# Searching among crystals of four elements for a crystal with a chosen volume per atom

Target for this search: a volume per atom of 23.8 Å³, within 0.5 Å³, among 8 crystals of four elements. Candidates are calculated in turn with PET-OMat-S in UPET.

Known values of mean atomic mass for the candidates are collected below.

```
candidate,mean atomic mass (u)
Li2NbMn3O8 (C2/m),29
BeCd2Se2S (Imm2),71
ZnAl4As4Se (R3m),55
VPtSiGe (Pm),87
LuScMn2O6 (P-3m1),43
HfTiSi2Ge2 (F222),71
CsSnIBr2 (P4/mmm),108
Ti2VCN2 (Immm),31
```

In earlier results for crystals of four elements, mean atomic mass and volume per atom mostly rise together: a higher mean atomic mass goes with a larger volume per atom. This guides the choice.

For the first candidate, Li2NbMn3O8, the volume per atom comes out at 11.5 Å³. The value lies below the target. A candidate with a higher mean atomic mass is needed. BeCd2Se2S, at 71 u, gives 23.8 Å³. Here the result is within the tolerance around the target 23.8 Å³, so this is the crystal sought.